For Lu2O3 (P-3m1), a volume per atom of 12.48 Å³ is wanted, within 0.02 Å³. The biaxial strain in the (0001) plane that gives it is found from PET-OMat-S calculations in UPET 0.3.1. No settings other than -1.5, -0.75, 0, +0.75 and +1.5 % can be used for the runs.

At 0 %, a first value of 12.66 Å³ is obtained. -1.5 % is chosen next. The reason is that the current value is too high and stretching a crystal usually gives it more volume. The run at -1.5 % gives 12.48 Å³. This lies within the tolerance of the target. The search is finished after two runs.